We now use MACE 0.3.16 and MACE-MPA-0 to find out at what biaxial strain in the (001) plane the in-plane stress of Sr2HfTiO6 (Pmm2) comes to 6.185 GPa, allowing a tolerance of 0.800 GPa. We are limited to a fixed set of settings here, namely -3, -1.5, +1.5 and +3 %, so no other values can be chosen.

A first run at -3 % returns -7.659 GPa. So far the value is too low. Since more stretching needs more tensile stress, the next setting to try is -1.5 %, which gives -4.786 GPa. A linear estimate from the last two runs points to about +4.2 %. The nearest setting we can use is +3 %, and it gives 8.855 GPa. If we draw a straight line through the last two results, it meets the target at roughly +2.1 %. We therefore run at +1.5 %, the closest available setting, and get 4.684 GPa. Between the neighbouring settings +1.5 % and +3 %, the result passes the target of 6.185 GPa, yet neither lands within the tolerance. The search therefore ends without a match. The nearest result is 4.684 GPa, for +1.5 %, and interpolating in a straight line puts the target at about +2.0 %.

To sum up, the following table gathers the runs described so far, listed in the order in which they were done.

| strain (%) | in-plane stress (GPa) |
|---|---|
| -3 | -7.659 |
| -1.5 | -4.786 |
| 3 | 8.855 |
| 1.5 | 4.684 |